**Screening of crystals of three elements by effective hole mass**

Which of 12 crystals of three elements has an effective hole mass of 0.43 mₑ, within 0.08 mₑ? The effective hole mass is calculated with PBE in VASP 6.6.1 for one candidate at a time.

Earlier calculations provide the band gap for all candidates. These values are collected below.

```
candidate	band gap (eV)
YAlO3 (P6_3/mmc)	3.564
MgZn4Te5 (R3m)	1.147
Sc5Al3N8 (Pm)	0.456
Zr3Si3N8 (R3)	2.443
ScIn3O6 (Cm)	1.570
LaLuO3 (R-3c)	4.401
LuAgO2 (R-3m)	0.731
Tl6TeO6 (R-3)	1.534
Rb4PbCl6 (R-3c)	4.362
Zn3CdTe4 (P3m1)	0.755
RbAuSe (Cmcm)	1.719
Zn5CdO6 (Pmm2)	0.357
```

The choice of candidates is guided by earlier results for crystals of three elements, in which a larger band gap mostly coincides with a larger effective hole mass.

The first candidate is Zn5CdO6, with an effective hole mass of 0.24 mₑ.

This result is too low, so the next candidate has a larger band gap: LuAgO2, with 0.731 eV. It gives 1.18 mₑ.

From a linear estimate, the target corresponds to a band gap of about 0.433 eV. The search continues with Sc5Al3N8, whose band gap of 0.456 eV is nearest, and obtains 0.43 mₑ.

This crystal fulfils the condition, which concludes the search.